**Finding a crystal with a given lattice parameter a among crystals of space group F-43m that contain palladium**

We have 10 crystals of space group F-43m that contain palladium. We want one with a lattice parameter a of 6.406 Å, give or take 0.020 Å. Each candidate is calculated separately with r2SCAN in the unnamed code. One thing is known in advance: the mean atomic mass. This table gives it for each candidate.

```
candidate,mean atomic mass (u)
MnInAgPd,96.0
InFeAgPd,96.2
InCu4Pd,79.2
FeCoPd2,81.9
BaSrZrPdO6,51.9
InCuAgPd,98.2
ScInPdPt,115.3
AgAu2Pd,152.1
InAgPdRe,128.8
Cu4PdSn,79.9
```

We can lean on earlier results for crystals of space group F-43m that contain palladium. In those, the lattice parameter a is mostly smaller where the mean atomic mass is higher. So we pick candidates with that in mind.

Take InCu4Pd first. It gives 6.870 Å.

The result is too high, so the next mean atomic mass should be higher. InCuAgPd has 98.2 u. It gives 6.352 Å.

Fit a line through the two latest results. It suggests a mean atomic mass of roughly 96.2 u. Among the rest, InFeAgPd is closest with 96.2 u. That gives 6.402 Å.

This is close enough. InFeAgPd comes out at 6.402 Å. In total we needed three runs.